Finding a crystal with a wanted substitution energy among germanium-doped crystals

Which of 12 germanium-doped crystals has a substitution energy of 1.01 eV, within 0.20 eV? We calculate the substitution energy for one candidate at a time with PET-OMat-S+D3(BJ) in UPET.

Earlier calculations give the change in volume per atom of each candidate:

```
candidate,crystal structure,defect,change in volume (%)
SiC,wurtzite,"Ge-doped, cell of 36 atoms",4.5
Ga8Se7S,Cm,"Ge-doped, cell of 32 atoms",0.0
Mg6BiSbAs2,Fmm2,"Ge-doped, cell of 50 atoms",-0.9
Al4SbAs2P,Pm,"Ge-doped, cell of 32 atoms",-1.3
B2SbAs,R3m,"Ge-doped, cell of 28 atoms",-1.9
Si4SnC5,R3m,"Ge-doped, cell of 40 atoms",-1.7
Al3As2P,I-4m2,"Ge-doped, cell of 30 atoms",0.0
Ga4InAs3P2,R3m,"Ge-doped, cell of 40 atoms",-1.1
CoSi,P2_13,"Ge-doped, cell of 32 atoms",0.9
ScZnInO4,R3m,"Ge-doped, cell of 28 atoms",-1.8
Mn4Al11,P-1,"Ge-doped, cell of 30 atoms",-0.1
Li2SiO3,Cmc2_1,"Ge-doped, cell of 36 atoms",1.5
```

Among germanium-doped crystals, those with a larger change in volume per atom mostly have a higher substitution energy, according to earlier results. The search follows this.

Ge-doped Mn4Al11 is tried first. Its substitution energy is 0.25 eV. The result falls short of the target, so a larger change in volume per atom is needed. Ge-doped CoSi has 0.9 % and gives 1.07 eV. The target was 1.01 eV, and this crystal meets it. We stop after two runs.